# Finding the biaxial strain in the (0001) plane that gives Si2Ge3 (R3m) a target mean nearest-neighbour distance

We want to find the biaxial strain in the (0001) plane at which Si2Ge3 (R3m) has a mean nearest-neighbour distance of 2.3900 Å, to within 0.0010 Å, using Tersoff in LAMMPS 22 Jul 2025. The calculations can only be carried out at -2.4, -1.6, -0.8 and 0 %, so the answer has to come from among these settings.

The search begins at 0 %, where the value is 2.3979 Å. Our current value is too high. Physics points the way here: stretching a crystal usually moves its atoms apart. Following that, we moved to −1.6 % and obtained 2.3804 Å. Drawing a straight line through the last two results puts the target near −0.72 %, so we run at −0.8 %, the closest setting available, and get 2.3896 Å. That is close enough to the target of 2.3900 Å, and no further runs are needed.